This search looks for the biaxial strain in its plane at which the electron affinity of WS2 (single layer) comes to 4.2 eV, within 0.1 eV, using HSE06 in Quantum ESPRESSO 7.5. All calculations use structures relaxed beforehand with PBEsol. The search is limited to the settings 0, +1, +2 and +4 %.

The first run, at 0 %, gives 3.8 eV. An extreme setting gives the first value, and that value is too low. The search therefore continues on the one remaining side with +2 %, which returns 4.2 eV. With the result inside the tolerance around the target of 4.2 eV, the search finishes after two runs.